Candidate by candidate, MACE-MPA-0+D3(BJ) calculations in MACE test 8 crystals of space group Pnma for a formation energy within 0.100 eV/atom of −3.164 eV/atom. From earlier calculations, the mean nearest-neighbour distance of each candidate is known. The values are as follows.

| candidate | mean nearest-neighbour distance (Å) |
|---|---|
| Sb2S3 | 2.542 |
| Sb2Se3 | 2.690 |
| Sb2Te3 | 2.915 |
| La3NbO7 | 2.165 |
| Lu3NbO7 | 2.075 |
| ScTa3O9 | 1.992 |
| HgO | 2.074 |
| AlHO2 | 1.374 |

Among crystals of space group Pnma, a larger mean nearest-neighbour distance mostly goes with a higher formation energy, according to earlier results. The search uses this to pick its next candidate.

For Sb2S3, the first candidate, the calculation returns −0.389 eV/atom. Since the value lies above the target, we choose ScTa3O9 for its smaller mean nearest-neighbour distance, 1.992 Å. Its result is −3.137 eV/atom. That matches the target of −3.164 eV/atom, and the search ends after two runs.